**Finding the pressure that gives Sr3SbN (Pm-3m) the wanted maximum zone-centre phonon frequency without LO shift**

The aim here is to find the pressure at which Sr3SbN (Pm-3m) has a maximum zone-centre phonon frequency without LO shift of 265 cm⁻¹, within 1 cm⁻¹. The calculations use PBEsol in Quantum ESPRESSO. We only have calculations at 0, 1, 2 and 3 GPa, so those are the settings to choose from.

The first run, at 0 GPa, gives 237 cm⁻¹. At the end of the range, the first run gave a value that is too low. That leaves settings on one side only. Next is 1 GPa, which gives 245 cm⁻¹. The last two points, joined by a straight line, hit the target at about 3.5 GPa. At 3 GPa, the nearest setting on offer, the result is 265 cm⁻¹. That is within the tolerance, so the search stops here.